We look among 11 crystals of three elements for a band gap of 4.825 eV within 0.090 eV, calculating one candidate after another with HSEsol in VASP. The geometries come from an earlier relaxation with HSE06.

Already available for all candidates is the mean atomic mass:

| candidate | structure | mean atomic mass (u) |
|---|---|---|
| MgCN2 | P6_3/mmc | 16 |
| BiVO4 | I4_1/amd | 54 |
| SiGeO4 | I-4 | 27 |
| Ba4SO3 | Cmce | 79 |
| ZnSiN2 | Pna2_1 | 30 |
| BaCu2O2 | I4_1/amd | 59 |
| GeSiO3 | cubic perovskite | 30 |
| InAlN2 | Pna2_1 | 42 |
| TaNO | P2_1/c | 70 |
| AlBiO3 | Cm | 57 |
| Ba2SO | Pnnm | 81 |

Among crystals of three elements, a higher mean atomic mass has mostly gone with a smaller band gap in earlier results, and the choice follows this.

BiVO4 comes first and yields 3.799 eV.

Below the target, so a lower mean atomic mass is needed: ZnSiN2, at 30 u, gives 4.771 eV.

This matches 4.825 eV within the tolerance, so this crystal is the one looked for.